# Searching among crystals of space group P3m1 for a chosen minimum direct gap

We want to find, among 13 crystals of space group P3m1, one whose minimum direct gap is 2.77 eV to within 0.09 eV. Each candidate is calculated in turn with HSE06 in VASP.

For each candidate the volume per atom is already known from earlier calculations. These values are collected below.

| candidate | volume per atom (Å³) |
|---|---|
| GaSiCN | 10.7 |
| Al2Ga4Sb3P3 | 24.5 |
| HgPbSeS | 32.4 |
| GaAlAs2 | 22.8 |
| CaMg2AsP | 22.4 |
| MgCd2Te3 | 34.8 |
| InSiCN | 12.5 |
| MgHg2Te3 | 34.8 |
| MgBeCd2Te4 | 31.6 |
| SiGe | 21.3 |
| MgZn2Te3 | 30.5 |
| Al3InN4 | 11.6 |
| Al2Ga4As3P3 | 21.6 |

For crystals of space group P3m1, a larger volume per atom mostly goes with a smaller minimum direct gap, as earlier results show. We use this to choose among the candidates. For SiGe, the first candidate, the result is 1.43 eV. The value lies below the target, so the next candidate should have a smaller volume per atom. We choose GaSiCN (10.7 Å³) and obtain 4.17 eV. This is too high, so we turn to a crystal with a larger volume per atom: InSiCN, with 12.5 Å³. It gives 2.72 eV. That settles the search: this crystal is the one that was looked for.